**Searching among films with (010) faces for a crystal with a chosen minimum direct gap**

This search looks among 10 films with (010) faces for a minimum direct gap of 1.29 eV within 0.07 eV. Each candidate is calculated in turn with PBEsol in the unnamed plane-wave code. Listed here is mean nearest-neighbour distance for the candidates, as found in earlier calculations.

| candidate | crystal structure | film | mean nearest-neighbour distance (Å) |
|---|---|---|---|
| ZrHfO4(010) | Pmmn | 5.4 Å | 2.062 |
| TaNbO5(010) | P2_1/m | 5.7 Å | 1.864 |
| AlGaIn2As3P(010) | Cm | 4.1 Å | 2.412 |
| Ga2HgSe2(010) | C2/m | 9.3 Å | 2.537 |
| Ge2SnTe2Se(010) | Cm | 6.3 Å | 2.652 |
| Li3Al2GaO6(010) | C2/m | 4.3 Å | 1.860 |
| AlGaAsP(010) | Cm | 11.8 Å | 2.368 |
| PbSO3(010) | P2_1/m | 5.3 Å | 1.706 |
| Na2PbO2(010) | P2_12_12_1 | 6.8 Å | 2.178 |
| Al3SbAsP(010) | Cm | 4.1 Å | 2.378 |

Guiding the choice is a rule from earlier results for films with (010) faces: as mean nearest-neighbour distance rises, minimum direct gap mostly falls.

A first calculation on ZrHfO4(010) yields 2.53 eV.

Since the result is too high, Ga2HgSe2(010) is chosen next for its larger mean nearest-neighbour distance of 2.537 Å, and it gives 0.83 eV.

From the last two results, a straight line points to a mean nearest-neighbour distance of about 2.408 Å. Closest to that is AlGaIn2As3P(010), with 2.412 Å, which gives 1.85 eV.

Closest so far is Ga2HgSe2(010), at 0.83 eV. Based on the results and the search rule, the wanted mean nearest-neighbour distance lies between 2.412 Å and 2.537 Å, but none of the candidates still untried falls there. The search is therefore closed without a match.